For Li7TaO6 (R3), the biaxial strain in the (0001) plane is sought at which a mean nearest-neighbour distance of 1.954 Å is obtained, with a tolerance of 0.001 Å. All runs were carried out with PBE in the unnamed plane-wave code. Runs are possible at 0, +0.5, +1 and +1.5 % only, and no other settings were considered.

The search is started at 0 %, which yields 1.936 Å.

It is known that stretching a crystal usually moves its atoms apart. With the value so far too low, +1 % was therefore calculated next, giving 1.950 Å.

Assuming a linear dependence between the last two points, the target would be reached at about +1.29 %. At +1.5 %, the nearest setting available, 1.956 Å is obtained.

The results for +1 % and +1.5 %, two adjacent settings, lie on either side of 1.954 Å, and both lie outside the tolerance. +1.5 % gives the closest value, 1.956 Å. A linear estimate between the two results places the target at about +1.33 %.